**Finding the biaxial strain in the (111) plane that gives CdSe (zinc blende) a chosen in-plane stress**

Here we search for the biaxial strain in the (111) plane that gives CdSe (zinc blende) an in-plane stress of 1.6 GPa, to within 0.2 GPa. The calculations are done with Stillinger-Weber, using LAMMPS. The settings available to us are limited to -1.5, -0.75, +0.75 and +1.5 %, so the search has to stay within these values.

As a starting point we choose −1.5 %, and the calculation gives −1.8 GPa.

The value so far is too low. We know that more stretching needs more tensile stress, so the next setting should lie on the side this points to. We try −0.75 %, which gives −0.9 GPa.

The last two runs define a straight line, and that line reaches the target near +1.33 %. The closest setting on offer is +1.5 %. It gives 1.6 GPa.

That result lies within the tolerance, and we can stop here. The search took three runs.

To keep track of the steps, all runs are collected here in the order they were carried out.

| strain (%) | in-plane stress (GPa) |
|---|---|
| −1.5 | −1.8 |
| −0.75 | −0.9 |
| 1.5 | 1.6 |